Which of 16 crystals of the NiAs type has a Fermi velocity of 10.292 ×10⁵ m/s within 0.300 ×10⁵ m/s? To answer this, candidates were calculated one after another using LDA as implemented in Quantum ESPRESSO 7.5.

Earlier calculations provide the volume per atom for every candidate. These values are collected in the following table.

| candidate | volume per atom (Å³) |
|---|---|
| MnAs | 14.029 |
| GaSi | 17.216 |
| ZrS | 16.779 |
| FeAs | 13.142 |
| AuHg | 21.340 |
| CoSi | 11.713 |
| AuSn | 21.903 |
| BP | 9.925 |
| PdSb | 19.758 |
| NbN | 10.260 |
| MgAu | 19.770 |
| RhAs | 15.646 |
| MoAs | 15.588 |
| CdAu | 20.663 |
| HgTe | 26.756 |
| SiGe | 17.276 |

Earlier results for crystals of the NiAs type show that those with a larger volume per atom mostly have a higher Fermi velocity, and this trend was used to guide the choice of candidates.

1. We began with AuSn, obtaining a Fermi velocity of 11.428 ×10⁵ m/s.
2. The value lies above the target. The next candidate, CdAu, has a smaller volume per atom of 20.663 Å³ and yields 11.160 ×10⁵ m/s.
3. The last two results, connected by a straight line, point to a volume per atom of around 16.647 Å³. Of those remaining, ZrS lies nearest at 16.779 Å³ and yields 4.030 ×10⁵ m/s.
4. A linear estimate from the two most recent results places the target near a volume per atom of 20.190 Å³. The nearest remaining candidate is MgAu, with 19.770 Å³, which yields 10.241 ×10⁵ m/s.

This is the crystal sought, identified after four runs.